A target band gap among crystals of three elements

Aim: among 9 crystals of three elements, find one with a band gap of 1.5 eV, within 0.1 eV. Candidates are calculated one by one with r2SCAN+rVV10 in VASP. Each candidate's mean atomic mass is known beforehand and listed below.

| candidate | mean atomic mass (u) |
|---|---|
| MgSn5O6 (P4mm) | 59 |
| ZrPCl (P3m1) | 53 |
| ScCuGe (P-62m) | 60 |
| Sc2SeO2 (I4/mmm) | 40 |
| Si2GeO6 (C2) | 25 |
| TaMo3N2 (C2/m) | 83 |
| Ge2N2O (Imm2) | 38 |
| Cu4SO (P-43m) | 50 |
| WMo3S8 (Pmm2) | 61 |

Since a higher mean atomic mass has mostly meant a smaller band gap for crystals of three elements in earlier results, the next candidate is picked by its mean atomic mass.

First candidate: WMo3S8, with a band gap of 1.0 eV.

To go up, the next choice is MgSn5O6, whose mean atomic mass of 59 u is lower. It gives 0.5 eV.

The result for MgSn5O6 moved away from the target, against the rule of thumb, so mean atomic mass is not all that counts. The search goes on. Since the result falls short of the target, the next candidate is chosen with a lower mean atomic mass. This is Cu4SO, with a mean atomic mass of 50 u, and its calculation yields 1.4 eV.

With this result the search has found its crystal, after three runs.